I searched 9 crystals that contain scandium for a band gap of 2.9 eV, allowing 0.1 eV. The calculations were made with revTPSS in VASP, one candidate after another. All structures had first been relaxed with PBEsol, and the calculations were made on those. The known values of mean atomic mass for the candidates are these:

| candidate | structure | mean atomic mass (u) |
|---|---|---|
| Sc2MnFeSi2 | P-4m2 | 42.81 |
| ScTe | P6_3/mmc | 86.28 |
| La2ScAlO6 | P4/mmm | 44.58 |
| LaSc2AlO6 | R3 | 35.18 |
| YScAlN3 | I4mm | 33.81 |
| Sc3AlN4 | R-3m | 27.23 |
| Sc2GaInSe6 | P-6m2 | 74.83 |
| Y2Sc2AlInN6 | P2/m | 41.13 |
| ScNi | CsCl type | 51.82 |

In earlier results for crystals that contain scandium, the mean atomic masses and band gaps mostly move in opposite directions, a higher mean atomic mass going with a smaller band gap. I used this when choosing among the candidates.

The search began with ScTe, which gave 0.0 eV. The result being too low, the next candidate was La2ScAlO6, which has a lower mean atomic mass (44.58 u). It gave 2.9 eV. This is the crystal sought. The search took two runs in total.